**Volume per atom across crystals of three elements**

The aim is a volume per atom of 17.2 Å³, within 0.7 Å³, among 9 crystals of three elements. Each candidate gets its own PBEsol calculation in VASP 6.6.1.

For guidance, the table gives the known mean atomic mass of every candidate.

| candidate | structure | mean atomic mass (u) |
|---|---|---|
| TiSn3O8 | P3m1 | 44.33 |
| ScZrCo4 | F-43m | 61.99 |
| Ge3SnSe4 | Cm | 81.56 |
| Y3Zn2Tl | P-3m1 | 100.31 |
| MgCd2Te3 | Imm2 | 105.32 |
| Sn2SN2 | Immm | 59.50 |
| Hf3TiB8 | P6/mmm | 55.82 |
| NbTlO3 | Pbcm | 69.06 |
| MnCr2B2 | P4/mbm | 36.11 |

Within crystals of three elements, earlier results mostly pair a higher mean atomic mass with a larger volume per atom. The selection follows this.

The search starts with ScZrCo4, whose volume per atom comes out at 12.9 Å³. With the value too low, NbTlO3 comes next for its higher mean atomic mass of 69.06 u, and it gives 17.5 Å³. That matches the target within tolerance, and the search ends with this crystal.